# Search of crystals that contain chromium for a wanted density

The question was which of 12 crystals that contain chromium has a density of 4.8 g/cm³, within 0.2 g/cm³. The density was calculated with PBE in VASP, for one candidate at a time. The following table lists the mean atomic mass of each candidate, as already known:

```
candidate            mean atomic mass (u)
TaCrP2 (P3m1)                          74
VCrO3 (R3c)                            30
TiCrO3 (R32)                           30
ZrHf2Cr2N5 (I4/mmm)                    62
CrMoB4 (R-3m)                          32
CrWN2 (P-3m1)                          66
Ta2NbCrN4 (P3m1)                       70
V3CrO8 (C2/m)                          28
CrHg2O4 (I4/mmm)                       74
CrWMoC2 (R3m)                          71
CrInO3 (Pna2_1)                        43
CrMoN2 (P3m1)                          44
```

The candidates were chosen with the help of earlier results for crystals that contain chromium, in which a higher mean atomic mass mostly goes together with a higher density. The first calculation was done for TaCrP2 and gave a density of 6.8 g/cm³. Too high a result was obtained, and the next candidate, ZrHf2Cr2N5, was picked for its lower mean atomic mass of 62 u. Its result is 9.5 g/cm³. The result for ZrHf2Cr2N5 moved away from the target, against the rule of thumb, so the mean atomic mass is not all that counts. The search was continued. To bring the result down, V3CrO8 was taken next, as its mean atomic mass of 28 u is lower. It gave 4.6 g/cm³. This crystal is therefore the one that was looked for, and the search was ended there.